### Finding a suitable maximum zone-centre phonon frequency without LO shift among crystals of two elements

Among 13 crystals of two elements, we search for one whose maximum zone-centre phonon frequency without LO shift equals 322 cm⁻¹ to within 10 cm⁻¹. Each candidate is calculated in turn with SevenNet-l3i5 in SevenNet. For each candidate, the table below lists the volume per atom obtained in earlier calculations.

```
candidate    structure  volume per atom (Å³)
IrSn2         fluorite                  22.2
NiPd             P-3m1                  13.6
TiRh7            Fm-3m                  14.3
Al5Ni           P4/mmm                  14.8
TiW          CsCl type                  15.9
Al3Cu5           P-6m2                  13.7
Th2Tl           I4/mcm                  31.3
YPt3        Cu3Au type                  17.6
LaB6             Pm-3m                  10.3
NbCu         CsCl type                  15.3
CoNi3           I4/mmm                  10.8
GdY5              Amm2                  32.9
CdS        zinc blende                  26.2
```

Within crystals of two elements, earlier results link a larger volume per atom to a lower maximum zone-centre phonon frequency without LO shift in most cases, which offers a guide for the search.

For TiW, the first candidate, the calculated maximum zone-centre phonon frequency without LO shift is 214 cm⁻¹.

This is too low, so a crystal with a smaller volume per atom is chosen next: NiPd, with a volume per atom of 13.6 Å³. It gives 291 cm⁻¹.

As the value is too low, the next candidate should have a smaller volume per atom. For CoNi3, with 10.8 Å³, the calculation gives 319 cm⁻¹.

That crystal meets the target within the tolerance, so the search concludes here, having taken three runs.